At which share of Zr replaced by Nb does the mean nearest-neighbour distance of ZrC (rock salt) reach 2.2330 Å, to within 0.0050 Å? Calculations with LDA in GPAW answer the question. The available runs cover 0, 25, 50, 75 and 100 % and nothing in between.

At 0 %, the first calculation yields 2.3163 Å.

The search began at one boundary of the settings, where the value proved too high. Moving to the only side left, it tries 50 % and finds 2.2526 Å.

A linear estimate based on the last two runs lands at about 65 %, so the next run uses 75 %, the nearest available setting. It gives 2.2324 Å.

This lies close enough to the target to end the search.